# Adjusting strain along [010] under uniaxial stress to reach a target transverse strain in Ni6Si5Ge (Pmm2)

The aim is to find the strain along [010] under uniaxial stress that brings the transverse strain of Ni6Si5Ge (Pmm2) to 0.356 %, within a tolerance of 0.050 %. The calculations are carried out with PET-OMat-S in UPET 0.3.1. No settings other than -1, -0.5, +0.5 and +1 % could be computed in this series.

The initial run at -1 % returned 0.588 %.

It is known that a crystal that is stretched in one direction usually shrinks across it. As the present value is too high, the search moved to -0.5 %, which gave 0.332 %.

The target is thus met within the tolerance, and the search concludes.